Here we look for a crystal among 10 films with (001) faces with a density of states near the Fermi level of 0.28 states/eV per atom, within 0.02 states/eV per atom, calculating the density of states near the Fermi level with r2SCAN in GPAW 26.7.0 candidate by candidate.

Here are the candidates together with their mean nearest-neighbour distance, as found in earlier calculations.

```
candidate,crystal structure,film,mean nearest-neighbour distance (Å)
Cu(001),fcc,10.9 Å,2.5162
HfTa2Si6(001),C222,19.9 Å,2.5867
ZrN(001),rock salt,13.7 Å,2.2322
TiCu2(001),Cmcm,6.5 Å,2.5599
HfTa2Ge6(001),C222,6.8 Å,2.6571
Al(001),fcc,6.0 Å,2.8196
PbSb2(001),–,"7 Å, Sb at the surface",3.4061
Ge(001),Pm-3m,8.1 Å,2.6129
TaC(001),rock salt,4.5 Å,2.1416
Zr(001),fcc,4.5 Å,3.0203
```

The choice here is guided by earlier results for films with (001) faces, where a larger mean nearest-neighbour distance has mostly come with a higher density of states near the Fermi level. The first crystal calculated is Ge(001). Its density of states near the Fermi level is 0.57 states/eV per atom. Too high. Moving to a smaller mean nearest-neighbour distance, the next choice is ZrN(001) (2.2322 Å), which yields 0.30 states/eV per atom. So this is the crystal in question, and the search stops after two runs.